The search looks among 13 crystals that contain nickel for one with a minimum optical phonon frequency of 129.98 cm⁻¹, to within 4.00 cm⁻¹. Candidates are calculated one after the other with PBEsol in VASP.

Earlier calculations give the bulk modulus of each candidate, as listed below.

| candidate | bulk modulus (GPa) |
|---|---|
| Al2NiRu (P4/mmm) | 192 |
| MnFeNiPt (P4mm) | 197 |
| NiRu2 (P-62m) | 308 |
| NiSn (P6/mmm) | 127 |
| CoNiB2 (Amm2) | 303 |
| In2Ni2Au (P3m1) | 128 |
| NbAlNiRu (P4mm) | 203 |
| Fe2Ni3Pt (P4/mmm) | 225 |
| NiW (P4/mmm) | 285 |
| In4NiPd (P4/mmm) | 92 |
| ZrNi (Cmcm) | 150 |
| Ga3Ni2 (P-3m1) | 144 |
| Mn2NiPt (P4/mmm) | 154 |

In earlier results for crystals that contain nickel, bulk modulus and minimum optical phonon frequency have mostly risen together, a higher bulk modulus going with a higher minimum optical phonon frequency. This helps decide which candidate to try.

1. Starting with Al2NiRu, the minimum optical phonon frequency comes out at 166.80 cm⁻¹.
2. That is too high, so a crystal with a lower bulk modulus comes next: Ga3Ni2, whose bulk modulus is 144 GPa. It gives 128.40 cm⁻¹.

This is the crystal the search was looking for, found after two runs.